### A target minimum direct gap among films with (110) faces

The search covers 11 films with (110) faces. The goal is a minimum direct gap within 0.20 eV of 3.66 eV, computed with r2SCAN in the unnamed code for one candidate after another. The table lists the mean nearest-neighbour distance of each candidate, taken from earlier calculations.

\begin{tabular}{lrrr}
\hline
candidate & crystal structure & film & mean nearest-neighbour distance (Å) \\
\hline
GaAlAs2(110) & I-42d & 18.0 Å & 2.443 \\
Cd2SeS(110) & I-42d & 6.3 Å & 2.515 \\
Pb2SeS(110) & P4mm & 12.3 Å & 2.770 \\
BeSnSb2(110) & I-42d & 10.7 Å & 2.535 \\
AlN(110) & zinc blende & 15.6 Å & 1.861 \\
KNaSe(110) & half-Heusler & 12.9 Å & 3.052 \\
Rb2Se(110) & antifluorite & 11.5 Å & 3.405 \\
Cs3AlF6(110) & Fm-3m & 9.8 Å & 2.161 \\
HfSiO4(110) & I4\_1/amd & 9.4 Å & 1.711 \\
ZnS(110) & zinc blende & 11.6 Å & 2.289 \\
Sc4InN5(110) & I4/mmm & 9.1 Å & 2.197 \\
\hline
\end{tabular}

In earlier results on films with (110) faces, the minimum direct gap was mostly smaller for those with a larger mean nearest-neighbour distance. This trend guides the choice.

For GaAlAs2(110), the first candidate, the calculated minimum direct gap is 1.69 eV. The result lies below the target. A crystal with a smaller mean nearest-neighbour distance comes next, AlN(110) (1.861 Å), and gives 3.54 eV. This crystal is the one that was looked for, so the search ends after two runs.